### Screening of crystals that contain aluminium for a target cohesive energy

The task is to identify which of 12 crystals that contain aluminium has a cohesive energy of 1.98 eV/atom within 0.06 eV/atom. Candidates are calculated one after another with Hartree-Fock, using VASP 6.6.1. Prior to these calculations, all structures had been relaxed with r2SCAN.

The mean atomic mass of each candidate is already known and is listed in the following table.

```
candidate          mean atomic mass (u)
GaAlN2 (P3m1)                     31.18
AlAs (wurtzite)                   50.95
Al3InP4 (Pmm2)                    39.96
LiAlTe2 (P3m1)                    72.28
AlInBP3 (Cm)                      40.92
AlSb (wurtzite)                   74.37
AlP (zinc blende)                 28.98
Al6AsN5 (P31m)                    25.57
AlInSbAs (P3m1)                   84.62
LiAlO2 (R3m)                      16.48
AlSbO3 (R3m)                      39.35
ZnAlPSe (R3m)                     50.58
```

Candidates were chosen with reference to earlier results for crystals that contain aluminium, which show that a higher mean atomic mass mostly goes with a lower cohesive energy. For AlSbO3, the first candidate, the cohesive energy is calculated to be 2.93 eV/atom. This result is too high, so a crystal with a higher mean atomic mass is taken next: LiAlTe2, with a mean atomic mass of 72.28 u. It gives 1.80 eV/atom. As the value falls short of the target, a candidate with a lower mean atomic mass is chosen, namely AlAs (50.95 u), which yields 2.31 eV/atom. The search for a crystal with 1.98 eV/atom was ended after three runs. The results indicate that such a crystal should have a mean atomic mass between 50.95 u and 72.28 u, yet the untried candidates all lie outside this range. The closest result is that of LiAlTe2, 1.80 eV/atom.